Calculations with MACE-MPA-0 in MACE 0.3.16 are used to find the pressure at which the mean nearest-neighbour distance of Zn3CdO4 (Cm) equals 2.005 Å within 0.003 Å. Runs are restricted to 0, 4, 8 and 12 GPa, and the search is confined to these settings.

Starting at 8 GPa, the result is 1.987 Å.

It is known that pressure usually brings the atoms closer together. Because the current value is too low, the next run used 4 GPa and obtained 2.004 Å. That result is within the tolerance, and the search stops after two runs.